Among crystals of space group Pmm2, one crystal with the wanted mean nearest-neighbour distance

Which of 16 crystals of space group Pmm2 has a mean nearest-neighbour distance of 2.193 Å, within 0.030 Å? The mean nearest-neighbour distance is calculated with PBEsol in SIESTA 5.4.2, one candidate at a time. For all candidates the mean atomic mass is known in advance, as listed here.

| candidate | mean atomic mass (u) |
|---|---|
| MgCdHg2Te4 | 131.04 |
| MgCdHg2Se4 | 106.72 |
| InBAsP | 57.88 |
| MgCdHg2S4 | 83.27 |
| Ag2AuSn | 132.85 |
| Ba2TaBiO6 | 76.06 |
| NiPdPtRu3 | 110.57 |
| TiMoSi2 | 50.00 |
| HfNbW2Si4 | 93.93 |
| LaPt2GePb | 161.78 |
| AlGaSbN | 58.12 |
| TaSn2BiO6 | 72.33 |
| AlNi2Cu3AgSn | 70.20 |
| TaNbSi2 | 82.51 |
| GaCu6Sn | 71.21 |
| TaNb3N4 | 64.46 |

Among crystals of space group Pmm2, a higher mean atomic mass has in earlier results mostly gone with a larger mean nearest-neighbour distance. The search makes use of this.

For the first candidate, NiPdPtRu3, the mean nearest-neighbour distance is found to be 2.545 Å.

The result exceeds the target, so the search turns to a lower mean atomic mass. With TaNb3N4, whose mean atomic mass is 64.46 u, the value is 2.210 Å.

The crystal therefore meets the requirement, and the search stops after two runs.